The target here is a density of 3.55 g/cm³ for C (diamond), accepted within 0.01 g/cm³. Runs at different values of the pressure are calculated with PBEsol in VASP 6.6.1 until one meets it. Runs are available only at the following settings: 0, 4, 8, 12 and 16 GPa.

The starting point is 4 GPa, and the result there is 3.58 g/cm³. The next setting follows from the fact that pressure raises the density. Since the value so far is too high, the run is made at 0 GPa, and the result is 3.55 g/cm³. With this result inside the tolerance, the workflow stops, having used two runs in total.